The question is which of 13 crystals of four elements has a Debye temperature of 376.3 K, to within 20.0 K. The Debye temperature is calculated for one candidate at a time with PBE in VASP.

The table below gives the mean nearest-neighbour distance of every candidate, taken from earlier calculations.

| candidate | mean nearest-neighbour distance (Å) |
|---|---|
| Al6Cd4SO12 (I-43m) | 1.8871 |
| BaZnSbF (P4/nmm) | 2.7289 |
| Cs3KAg2Bi2 (Pm) | 3.3601 |
| AlGaIn2S6 (R3) | 2.4405 |
| RbPb2PBr2 (P-6m2) | 3.1902 |
| NaSrIn3P4 (P-43m) | 2.6823 |
| NbMoCN (P3m1) | 2.2074 |
| Ga2InSbAs2 (P3m1) | 2.5724 |
| Al5GaAs4P2 (Cm) | 2.4263 |
| YSc2AlN4 (P2/m) | 2.2287 |
| Ti2SnPbO6 (R-3) | 2.0087 |
| Al4SbAs2P (Pmm2) | 2.4642 |
| Na2BiSbO6 (R3) | 2.1087 |

Earlier results for crystals of four elements show that those with a larger mean nearest-neighbour distance mostly have a lower Debye temperature, which guides the choice here. The calculation for YSc2AlN4, the first candidate, gives 755.8 K. Above target, hence a candidate with a larger mean nearest-neighbour distance: RbPb2PBr2, with 3.1902 Å, giving 153.8 K. Linear estimate from the last two results: a mean nearest-neighbour distance of about 2.8348 Å. The closest remaining candidate is BaZnSbF, at 2.7289 Å, which gives 172.9 K. Too low. Moving to a smaller mean nearest-neighbour distance, we try Al5GaAs4P2 (2.4263 Å), which gives 409.0 K. On a straight line through the last two results, the target would lie at a mean nearest-neighbour distance of roughly 2.4682 Å. Among the remaining candidates Al4SbAs2P comes closest, with 2.4642 Å. It gives 376.4 K. That matches the target of 376.3 K. Search closed after five runs.